At which biaxial strain in the (0001) plane does the minimum direct gap of Ba2LaTaO6 (R-3) reach 3.402 eV, within 0.050 eV? Calculations with PBE in the unnamed code answer this. Calculations can be run at 0, +1.5, +3 and +4.5 % and at no other settings.

Starting at +3 %, the result is 3.501 eV. The value is too high. With only one run the direction is unknown, so the next run probes 0 % and gives 3.788 eV. Drawing a straight line through the last two runs puts the target at about +4.0 %. The run at +4.5 %, nearest to it, gives 3.272 eV. The results for +3 % and +4.5 % bracket 3.402 eV, and no setting lies between them. Both miss the tolerance. +3 % is the closer, at 3.501 eV. A straight line through the two results crosses the target at about +3.6 %.